The mean nearest-neighbour distance of TiAl2 (I4_1/amd) is to be brought to 2.7428 Å, within 0.0009 Å, by adjusting the biaxial strain in the (001) plane. Each run is an r2SCAN calculation in VASP 6.6.1. Runs can be performed only at 0, +1, +2 and +3 %.

The search begins at 0 %, which gives 2.7255 Å.

The search has so far produced a value that is too low. Because stretching a crystal usually moves its atoms apart, it proceeds to +1 %, where the result is 2.7319 Å.

Linear estimation from the last two runs suggests +2.7 %. Taking the nearest available setting, +3 %, one obtains 2.7432 Å.

The result meets the target within the tolerance, and the search stops here, after three runs.